To find which of 12 crystals of 5 elements has a volume per atom within 0.600 Å³ of 30.500 Å³, I calculated the candidates in turn with LDA, using VASP. For guidance I used the known mean atomic mass of each candidate, given in this table.

| candidate | structure | mean atomic mass (u) |
|---|---|---|
| ZrHf4TiSi2O16 | P-4m2 | 48.6 |
| KCdCO3F | P-6m2 | 32.9 |
| KNaTaNbO6 | R3 | 43.2 |
| Y4ZrHfSi2O14 | Cm | 41.2 |
| AlGaIn2Sb2As2 | Pmm2 | 90.0 |
| BaSrAgSbO6 | I-4 | 55.1 |
| Rb2KTaNb2O9 | P3m1 | 48.1 |
| Ba5SrSnPbO2 | P4/mmm | 113.2 |
| Al3Ga5Sb3As2N3 | P3m1 | 61.7 |
| YNbSiGeSe8 | I-4m2 | 76.2 |
| Ba4Sc2TaNbO12 | I4/mmm | 55.3 |
| Ba3NbGa3Si2O14 | P321 | 43.2 |

The choice was guided by earlier results on crystals of 5 elements: those with a higher mean atomic mass mostly also have a larger volume per atom.

The first candidate was AlGaIn2Sb2As2. Its volume per atom is 27.767 Å³. That was too low. I tried Ba5SrSnPbO2 next, with a mean atomic mass of 113.2 u, which is higher, and found 30.240 Å³. That makes this the crystal I was after, matching 30.500 Å³ closely enough.